Which of 13 crystals of space group Pmmm has a density of 8.4 g/cm³, to within 0.2 g/cm³, is determined by calculating one candidate after another with MACE-MPA-0 in MACE.

For all candidates, the mean atomic mass is available beforehand. The values are listed below.

```
candidate    mean atomic mass (u)
Na3InO2                      36.0
MnFe2Co3Ni2                  57.6
Co5W                         79.8
MnFe2Pd3                     81.0
SrCaHfSnO6                   52.1
FeCoNi2                      58.0
Ti4TaAl9Mo2                  50.4
HfGe3O8                      43.7
MnFeNi5Pt                    74.9
Ta3Nb5                      125.9
TaNb3N4                      64.5
TiIrO4                       50.7
CoNiRu2                      79.9
```

In earlier results for crystals of space group Pmmm, the mean atomic mass and the density mostly increase together. This relation, limited to crystals of space group Pmmm, served as a guide in the search.

For Co5W, the first candidate, the density is calculated to be 11.4 g/cm³.

As the value exceeds the target, a candidate with a lower mean atomic mass is chosen, namely TiIrO4 (50.7 u), which yields 7.7 g/cm³.

A straight line through the last two results places the target at a mean atomic mass of about 56.2 u. Of the remaining candidates, MnFe2Co3Ni2 (57.6 u) comes closest and gives 8.4 g/cm³.

This is within the tolerance of the target, 8.4 g/cm³, and this crystal is therefore identified as the one sought. The search ended after three runs.